# Picking one of the crystals that contain bromine by its formation energy

Our goal is a crystal with a formation energy of -1.69 eV/atom, within 0.06 eV/atom, among 17 crystals that contain bromine. With PBEsol in VASP, we calculate one candidate at a time until we find one.

For every candidate the mean nearest-neighbour distance is known from earlier calculations, and the table below summarises these values.

| candidate | mean nearest-neighbour distance (Å) |
|---|---|
| Cs2TeBr5Cl (I4mm) | 2.919 |
| CsKAgBiI4Br2 (I-4m2) | 3.089 |
| Cs2SnPbBr2Cl4 (I4/mmm) | 3.020 |
| CsPbBrCl2 (P4/mmm) | 3.066 |
| Hg3PBrO4 (P2_13) | 1.931 |
| Al2PBr (Pmn2_1) | 2.368 |
| Cs2CdPbBr5Cl (Pmmm) | 2.968 |
| LiBr (rock salt) | 2.705 |
| Sr2AsBr (R-3m) | 3.111 |
| Cs2Sr2BrCl5 (I4/mmm) | 3.054 |
| Ag2BrF (Amm2) | 2.584 |
| MnAgBr2 (R3m) | 2.509 |
| CuAg3Br4 (Pm-3m) | 2.796 |
| Sr2BrN (R-3m) | 2.764 |
| Cs2Sn2BrCl5 (I4/mmm) | 2.996 |
| Cs2ZrBr6 (Fm-3m) | 2.886 |
| BaNa4S2Br2 (P4/mmm) | 2.812 |

For crystals that contain bromine, earlier results suggest that a larger mean nearest-neighbour distance mostly goes with a lower formation energy. This trend helps us decide which candidate to try next.

1. As a first candidate we take BaNa4S2Br2, which gives -1.41 eV/atom.
2. The result lies above the target. Following the rule of thumb, we pick a crystal whose mean nearest-neighbour distance is larger, namely Cs2CdPbBr5Cl (2.968 Å), and obtain -1.39 eV/atom.
3. The result for Cs2CdPbBr5Cl moved away from the target, against the rule of thumb, so the mean nearest-neighbour distance is not all that counts. We continue the search. Since we are above the target, the next candidate should have a larger mean nearest-neighbour distance. We choose Sr2AsBr, whose mean nearest-neighbour distance is 3.111 Å, and get -1.64 eV/atom.

This matches the target of -1.69 eV/atom, so the search stops after three runs.